Goal: find the strain along [0001] under uniaxial stress at which the transverse strain of TaNb3N4 (P-6m2) reaches −0.158 %, within 0.030 %. Calculations with PET-OMAD-S in UPET 0.3.1 are used to answer this. Runs can be done at -1.5, -0.75, +0.75 and +1.5 % only.

Run 1, at +1.5 %, comes out at −0.326 %. Because a crystal that is stretched in one direction usually shrinks across it, a value that is too low means stepping toward +0.75 %. Result: −0.172 %. This meets the tolerance. Search finished.